## ScN (rock salt): ionisation energy against thickness of a film with (001) faces

The thickness of a film with (001) faces giving ScN (rock salt) an ionisation energy of 4.059 eV (within 0.006 eV) is sought. Each run uses HSE06 in Quantum ESPRESSO 7.5. Crystal structures were relaxed with PBE before these calculations. Runs are available only at 4.5, 6.8, 9 and 11.3 Å.

Initial setting 9 Å, result 4.074 eV. Value too high. Probe at 4.5 Å to find the direction: 3.905 eV. The results at 4.5 Å and 9 Å enclose the target, so 6.8 Å is next. Result: 4.058 eV. That meets the tolerance. No further runs needed.